### GdCoAgB2 (I-4m2): pressure required for a given change in volume per atom

Target: a change in volume per atom of −3.204 % within 0.400 % for GdCoAgB2 (I-4m2). Variable: pressure. Calculations: PBEsol, VASP. Restriction: the setting is limited to 4, 8, 12 and 16 GPa.

Run 1 (12 GPa): −6.161 %. Since the value is too low and one run cannot show the direction, the next run is at 16 GPa. It gives −7.840 %.

Estimate (straight line, last two runs): 5.0 GPa. Available setting closest to it: 4 GPa, with −2.297 %. Target bracketed by 4 GPa and 12 GPa. Next: 8 GPa, giving −4.327 %. The available settings do not reach −3.204 % within the tolerance. The bracketing neighbours are 4 GPa and 8 GPa, and the closer of the two is 4 GPa, with −2.297 %. Joining the two results by a straight line, the target corresponds to about 5.8 GPa.

Table of runs, in the order performed:

\begin{tabular}{lr}
\hline
pressure (GPa) & change in volume (\%) \\
\hline
12 & -6.161 \\
16 & -7.840 \\
4 & -2.297 \\
8 & -4.327 \\
\hline
\end{tabular}